The task: find, among 12 point defects in crystals that contain molybdenum, a crystal whose substitution energy comes within 0.10 eV of -0.48 eV. VASP 6.6.1 computes one candidate after the other with r2SCAN+rVV10. The following table collects the distance to the site's neighbours of each candidate, as known from earlier calculations.

| candidate | crystal structure | defect | mean distance to neighbours (Å) |
|---|---|---|---|
| NbMoTeSe3 | P3m1 | Fe-doped, cell of 24 atoms | 2.5426 |
| WMoSi3Ge | P4mm | Sn-doped, cell of 24 atoms | 2.7403 |
| Nb2WMoS8 | Pmm2 | Ta-doped, cell of 24 atoms | 2.4469 |
| WMoTe2Se2 | P3m1 | S-doped, cell of 36 atoms | 2.4232 |
| Mo4Te7Se | P3m1 | As-doped, cell of 36 atoms | 2.5235 |
| MoPI | P6_3mc | Te-doped, cell of 24 atoms | 2.7324 |
| NbMoTe2Se2 | P-6m2 | Ta-doped, cell of 24 atoms | 2.5991 |
| WMo3Te7Se | P3m1 | Cr-doped, cell of 48 atoms | 2.6437 |
| WMoTeSe3 | Cm | Sb-doped, cell of 24 atoms | 2.7538 |
| Mo2TeSeS2 | P3m1 | N-doped, cell of 36 atoms | 1.9909 |
| TaWMo2Se8 | P-6m2 | Bi-doped, cell of 36 atoms | 2.8264 |
| MoTe2 | P6_3/mmc | Ir-doped, cell of 24 atoms | 2.6990 |

Among point defects in crystals that contain molybdenum, a larger distance to the site's neighbours mostly goes with a higher substitution energy, according to earlier results. The search uses this to pick its next candidate.

We begin with Fe-doped NbMoTeSe3, which gives 1.75 eV.

That is too high, so we pick a crystal with a smaller distance to the site's neighbours: S-doped WMoTe2Se2, with 2.4232 Å. It gives -0.42 eV.

The result for S-doped WMoTe2Se2, -0.42 eV, meets the target, and the search ends after two runs.